The search covers 12 crystals that contain aluminium for a minimum optical phonon frequency of 117.23 cm⁻¹, within 3.00 cm⁻¹. Each candidate is run separately with PBEsol in Quantum ESPRESSO. From earlier calculations, the candidates have the following volumes per atom:

```json
[
  {"candidate": "YAlO3", "structure": "R32", "volume per atom (Å³)": 11.32},
  {"candidate": "Al5Pt", "structure": "P4/mmm", "volume per atom (Å³)": 15.57},
  {"candidate": "Al3InN4", "structure": "Cm", "volume per atom (Å³)": 11.62},
  {"candidate": "Al3NiN", "structure": "Pm-3m", "volume per atom (Å³)": 11.72},
  {"candidate": "AlHO2", "structure": "Pa-3", "volume per atom (Å³)": 6.78},
  {"candidate": "Al3Sb2P", "structure": "I-4m2", "volume per atom (Å³)": 25.94},
  {"candidate": "TiAlCoAg", "structure": "P4mm", "volume per atom (Å³)": 14.01},
  {"candidate": "AlGa2As2P", "structure": "I-4m2", "volume per atom (Å³)": 21.86},
  {"candidate": "Al5W", "structure": "P6_322", "volume per atom (Å³)": 15.11},
  {"candidate": "LaAlGe", "structure": "I4_1md", "volume per atom (Å³)": 22.81},
  {"candidate": "Al2Ru", "structure": "Fddd", "volume per atom (Å³)": 13.69},
  {"candidate": "Al2GaInP4", "structure": "P3m1", "volume per atom (Å³)": 21.51}
]
```

Earlier results for crystals that contain aluminium show that a larger volume per atom mostly goes with a lower minimum optical phonon frequency, which guides the choice.

1. The search starts with AlGa2As2P, which gives 79.04 cm⁻¹.
2. Since the result falls short of the target, the next candidate is chosen with a smaller volume per atom. This is Al5Pt, with a volume per atom of 15.57 Å³, and its calculation yields 62.18 cm⁻¹.
3. Against the rule of thumb, Al5Pt lands further from the target. The volume per atom alone does not decide the result, and the search continues. To go up, the next choice is AlHO2, whose volume per atom of 6.78 Å³ is smaller. It gives 182.11 cm⁻¹.
4. A straight line through the two latest results reaches the target at a volume per atom of about 11.54 Å³. Next is Al3InN4, the closest left at 11.62 Å³, giving 131.55 cm⁻¹.
5. Linear estimate: a volume per atom of about 12.99 Å³. Nearest remaining candidate Al2Ru (13.69 Å³), result 133.10 cm⁻¹.
6. The result for Al2Ru moved away from the target, against the rule of thumb, so volume per atom is not all that counts. The search goes on. To come down, the next choice is Al5W, whose volume per atom of 15.11 Å³ is larger. It gives 115.89 cm⁻¹.

With 115.89 cm⁻¹, Al5W meets the target of 117.23 cm⁻¹ after six runs.